We want to find the biaxial strain in the (001) plane at which the volume per atom of Zr2HfNb2N5 (Immm) reaches 11.49 Å³, within 0.03 Å³. We answer this with calculations using PBEsol in Quantum ESPRESSO. The runs are limited to 0, +1, +2 and +3 %.

The first result, at +1 %, is 11.30 Å³.

The result was too low, so the setting had to change. From physics, stretching a crystal usually gives it more volume. This points to +3 %, which gave 11.58 Å³.

Fitting a straight line to the last two runs, we expect the target at about +2.4 %. We run at +2 %, as close as we can get. The result is 11.43 Å³.

The settings +2 % and +3 % are neighbours. The target of 11.49 Å³ lies between their results. Neither result is within the tolerance. The closest one is +2 %, with 11.43 Å³. A straight line between the two results reaches the target at about +2.4 %.

Table of all runs, in the order they were carried out:

| strain (%) | volume per atom (Å³) |
|---|---|
| 1 | 11.30 |
| 3 | 11.58 |
| 2 | 11.43 |